## Effect of biaxial strain in the (001) plane on the volume per atom of LuZn (CsCl type)

At what biaxial strain in the (001) plane does the volume per atom of LuZn (CsCl type) come to 21.375 Å³, within 0.010 Å³? Calculations with CHGNet 0.3.0 in the chgnet package answer this. Results are available solely for -2.4, -1.6, -0.8 and 0 %.

At 0 % the result is 21.472 Å³.

The value so far is too high. Since stretching a crystal usually gives it more volume, the next run uses -0.8 %, which gives 21.375 Å³.

As this lies within the tolerance, no further runs are needed. The search took two runs.